### Search among crystals of two elements for a target effective electron mass

Among 9 crystals of two elements, we look for one with an effective electron mass of 0.08 mₑ within 0.01 mₑ. The effective electron mass is calculated for one candidate at a time with PBE+D3 in CP2K 2026.2. The crystal structures had been relaxed beforehand with a different method, PBEsol.

The minimum direct gap of each candidate is known from earlier calculations. The values are listed below.

| candidate | minimum direct gap (eV) |
|---|---|
| BP (wurtzite) | 2.8 |
| Ga2O3 (R-3c) | 2.9 |
| GaN (wurtzite) | 1.9 |
| GeC (R-3m) | 1.9 |
| AlN (wurtzite) | 4.1 |
| InP (zinc blende) | 0.6 |
| LuF3 (P-3c1) | 8.2 |
| SnO2 (rutile) | 0.9 |
| Ga2S3 (R-3c) | 0.8 |

For crystals of two elements, earlier results link the minimum direct gap to the effective electron mass. Those with a larger minimum direct gap mostly have a larger effective electron mass. The search makes use of this trend. The search starts with LuF3, which gives 0.49 mₑ. The result is above the target. A smaller minimum direct gap is chosen next: SnO2, with 0.9 eV, which gives 0.17 mₑ. Too high a result calls for a smaller minimum direct gap. The candidate InP, at 0.6 eV, gives 0.05 mₑ. Too low a result calls for a larger minimum direct gap. The candidate Ga2S3, at 0.8 eV, gives 0.08 mₑ. This crystal is the one that was sought. Its value matches the target of 0.08 mₑ within the tolerance.